A screen of films with (010) faces that contain arsenic for a chosen electron affinity

We search 11 films with (010) faces that contain arsenic for one with an electron affinity of 3.69 eV to within 0.02 eV. Candidates are calculated one after another using r2SCAN in GPAW.

Values of the band gap are already available for all candidates from earlier calculations and are summarized in the following table.

| candidate | crystal structure | film | band gap (eV) |
|---|---|---|---|
| Ga3As2P(010) | Imm2 | 11.8 Å | 1.310 |
| Al2InBi2As(010) | Cm | 8.9 Å | 0.980 |
| GaIn3Sb2As2(010) | Cm | 11.0 Å | 0.780 |
| Al2In3As3P2(010) | Cm | 4.1 Å | 2.137 |
| AlGa2Sb2As(010) | Imm2 | 8.6 Å | 0.973 |
| Ga3In2As5(010) | Cm | 8.2 Å | 1.361 |
| Al4GaAs5(010) | Cm | 8.0 Å | 1.488 |
| GaAlAs2(010) | Cm | 8.0 Å | 1.942 |
| AlGa4As5(010) | Cm | 8.1 Å | 1.373 |
| Ga3Sb2As(010) | Imm2 | 19.0 Å | 0.605 |
| B3SbAs2(010) | Imm2 | 20.9 Å | 0.168 |

In films with (010) faces that contain arsenic, as earlier results show, those with a larger band gap mostly have a smaller electron affinity. The search is directed accordingly.

A first calculation for AlGa2Sb2As(010) yields 3.94 eV. Since the result is too high, the next candidate should have a larger band gap. We choose AlGa4As5(010), with 1.373 eV, and obtain 3.97 eV. The result for AlGa4As5(010) moved away from the target, against the rule of thumb, so the band gap is not all that counts. The search continues. Since the result is too high, the next candidate should have a larger band gap. We choose GaAlAs2(010), with 1.942 eV, and obtain 3.70 eV. The search thus ends with this crystal, which meets the target within the tolerance.